### Choosing from crystals that contain aluminium by density

The target is a density of 3.63 g/cm³, within 0.20 g/cm³, among 11 crystals that contain aluminium. Each candidate's density is calculated in turn with PET-OMat-S in UPET 0.3.1.

The table gives the known mean atomic mass of each candidate.

| candidate | mean atomic mass (u) |
|---|---|
| Al2CdSe4 (spinel) | 68.9 |
| Ba2VAlSe6 (P4/mmm) | 82.6 |
| AlSn3N (Pm-3m) | 79.4 |
| Sc3Al3Ga2Pt (P-62m) | 61.1 |
| ZrTaAl4Co6 (Pmm2) | 61.1 |
| Al3Ga2In3P8 (Cm) | 50.8 |
| YAlAs2 (P4/mmm) | 66.4 |
| V3Al3N8 (R3) | 24.7 |
| Cs2AlAgBr6 (Fm-3m) | 88.0 |
| Al4AsP3 (Pm) | 34.5 |
| AlNiAgPt (F-43m) | 97.2 |

Earlier results for crystals that contain aluminium show that those with a higher mean atomic mass mostly have a higher density. I used this to choose the candidates. For AlNiAgPt, the first candidate, the result is 11.10 g/cm³. Since the value is too high, the next choice is V3Al3N8, whose mean atomic mass is lower at 24.7 u. The result is 3.52 g/cm³. This is the crystal I was looking for, so the search ends here.